This search looks for the pressure that gives Sr2ZrSnO6 (P4/mmm) a lattice parameter a of 4.117 Å, within 0.004 Å. Each run is a calculation with PBE in GPAW. The calculations could be run only at 0, 3, 6 and 9 GPa.

At 0 GPa, the first calculation yields 4.145 Å.
A known effect guides the next step: pressure usually shortens the lattice parameters. The value so far is too high. So the search moves to 3 GPa. That run gives 4.118 Å.
The value falls within the tolerance. With two runs, the search is complete.